Crystals that contain zinc screened for a target maximum zone-centre phonon frequency without LO shift

Among 9 crystals that contain zinc, one with a maximum zone-centre phonon frequency without LO shift of 162 cm⁻¹ to within 6 cm⁻¹ was sought. Candidates were calculated one at a time with PBE in VASP. The volume per atom of each candidate, known from earlier calculations, is listed in the following table.

| candidate | structure | volume per atom (Å³) |
|---|---|---|
| ZnTe | zinc blende | 29.5 |
| ZnSnN2 | R3m | 14.1 |
| ZnCd2Te3 | Cm | 33.9 |
| TiZn2Ni2Au | P4mm | 13.9 |
| Zn2CdHgS4 | P3m1 | 23.3 |
| MgZn3Te4 | Pmm2 | 30.8 |
| Zn5TeSe2S2 | I-4m2 | 23.3 |
| Zn6Te2Se3S | P3m1 | 24.9 |
| ZnHg2S3 | P3m1 | 24.6 |

Earlier results for crystals that contain zinc show that those with a larger volume per atom mostly have a lower maximum zone-centre phonon frequency without LO shift. This trend guided the choice of candidates. Calculation starts with ZnSnN2, which gives 602 cm⁻¹. As the value is above the target, ZnCd2Te3 is chosen next for its larger volume per atom of 33.9 Å³, and it gives 163 cm⁻¹. Hence this crystal is the one being looked for, and no further candidates need to be examined.